Thickness of a film with (110) faces as a control on the surface energy of GaIr (CsCl type)

At which thickness of a film with (110) faces would the surface energy of GaIr (CsCl type) come to 1.07 J/m², within 0.02 J/m²? We answered this with PBE runs in Quantum ESPRESSO. The search was limited to the settings for which runs were possible, namely 4.3, 6.5, 8.7 and 10.8 Å.

The search began at 6.5 Å, with a result of 1.24 J/m².

The result exceeded the target. To find the direction, a second run followed at 8.7 Å, which gave 1.14 J/m².

Moving further in the same direction, we ran at 10.8 Å and obtained 1.08 J/m².

This met the target of 1.07 J/m² within the tolerance after three runs in total.